**Picking out a crystal of wanted maximum zone-centre phonon frequency without LO shift from crystals that contain copper**

Which of 13 crystals that contain copper has a maximum zone-centre phonon frequency without LO shift of 329 cm⁻¹, within 10 cm⁻¹? We calculate the maximum zone-centre phonon frequency without LO shift one candidate at a time with PET-OMat-S in UPET 0.3.1. Known values of mean atomic mass for all candidates:

```
candidate   structure  mean atomic mass (u)
BeCu2S2        I4/mmm                  40.0
VNiCu            Imm2                  57.7
GdCuSb       P6_3/mmc                 114.2
Y2Ga8Cu        P4/mmm                  72.6
Al2Ni2CuPt       P4mm                  71.7
Cu3Mo2         P4/nmm                  76.5
CuRu2        fluorite                  88.6
CuAuSb         P4/nmm                 127.4
ZrCuWO6        P4_2nm                  48.3
NiCuAuPt         Pmm2                 128.6
RbTiCuN2        P-4m2                  45.0
NiCu5Sn6          R-3                  90.7
TiCu2Ag       Heusler                  70.7
```

The choice is guided by earlier results for crystals that contain copper: where the mean atomic mass is higher, the maximum zone-centre phonon frequency without LO shift is mostly lower. For CuAuSb, the first candidate, the result is 185 cm⁻¹. Below target, so we choose a lower mean atomic mass. NiCu5Sn6 (90.7 u) gives 222 cm⁻¹. The value lies below the target. Next is Al2Ni2CuPt, whose mean atomic mass of 71.7 u is lower, and it gives 334 cm⁻¹. With this result, the crystal that was looked for is found after three runs.